A screen of crystals of space group Pm for a chosen minimum direct gap

To find a crystal with a minimum direct gap of 2.77 eV (tolerance 0.05 eV) among 10 crystals of space group Pm, we calculated candidates individually with LAK in VASP. For the geometries, we relied on an earlier relaxation with rev-vdW-DF2. Already known for all candidates, the mean atomic mass is shown below.

```
candidate  mean atomic mass (u)
Ge3SnS4                   58.10
Ge8Se7S                   72.87
GeSnSeS                   75.59
WMoO6                     46.97
Ge3SnTe4                 105.88
Ge4TeSe2S                 76.02
Ge3SnO4                   50.07
Ge3SnSe4                  81.56
Sn4TeSe2S                 99.06
Pb4TeSe2S                143.30
```

Earlier results for crystals of space group Pm show that those with a higher mean atomic mass mostly have a smaller minimum direct gap, and this trend guided the choice of candidates.

1. We began with Ge3SnTe4, whose minimum direct gap comes out as 0.50 eV.
2. Being too low, the value calls for a lower mean atomic mass. For WMoO6, with 46.97 u, the result is 2.76 eV.

With this result within the tolerance, the crystal meets the target of 2.77 eV, and no further candidates were examined.